**Pt8Si5Ge3 (Pm): setting the density through the choice of biaxial strain in the (001) plane**

Which biaxial strain in the (001) plane brings the density of Pt8Si5Ge3 (Pm) to 12.62 g/cm³, within 0.01 g/cm³? Calculations with PET-MAD-S 1.6 in UPET can answer this. No settings other than -0.5, 0, +0.5 and +1 % can be used for the runs.

At +0.5 %, the calculation gives 12.67 g/cm³.

Because stretching a crystal usually lowers its density, and the current value is too high, the appropriate next step is +1 %. The run there gives 12.61 g/cm³.

This agrees with 12.62 g/cm³ within the tolerance, so no further runs are needed.

An interpolation between the runs places 12.62 g/cm³ itself near +0.917 %.